## Picking a crystal by its maximum zone-centre phonon frequency without LO shift from crystals of space group I4/mmm

Here the search runs over crystals, not settings: 9 crystals of space group I4/mmm, each calculated in turn with rVV10 in the unnamed plane-wave code, until one has a maximum zone-centre phonon frequency without LO shift of 163.12 cm⁻¹ within 20.00 cm⁻¹. Each candidate's mean atomic mass is already available:

| candidate | mean atomic mass (u) |
|---|---|
| Ta5Te2 | 165.7 |
| Ti2CS2 | 34.4 |
| Ti2CO2 | 27.9 |
| ZnPb2F6 | 66.0 |
| Au5HBr4 | 130.5 |
| ZnPb2Br6 | 106.6 |
| Ti2Te2C | 72.6 |
| Tl4BiSb3 | 174.0 |
| Au5HCl4 | 112.8 |

Among crystals of space group I4/mmm, a higher mean atomic mass mostly goes with a lower maximum zone-centre phonon frequency without LO shift, according to earlier results. This helps us choose. The calculation for Ti2CO2, the first candidate, gives 711.02 cm⁻¹. This lies above the target. A crystal with a higher mean atomic mass comes next, namely Ta5Te2 (165.7 u), and the result is 173.32 cm⁻¹. Ta5Te2 meets the target with 173.32 cm⁻¹, after two runs.